At which share of Te replaced by Se does the lattice parameter a of Te (P3_221) come to 4.08 Å, within 0.01 Å? We answered this with PBE+D3(BJ) calculations in VASP. Only 0, 16.7, 50, 91.7 and 100 % are available as settings for the runs.

The first run, at 16.7 %, gives 4.26 Å. Too high. The next run, at 0 %, shows which way to go: it gives 4.31 Å.

A straight line through the last two runs reaches the target at about 76.8 %. The nearest available setting is 91.7 %, which gives 4.08 Å. This is within the tolerance, and the search ends.

All runs described above are collected in the following table, in order.

| share replaced (%) | a (Å) |
|---|---|
| 16.7 | 4.26 |
| 0 | 4.31 |
| 91.7 | 4.08 |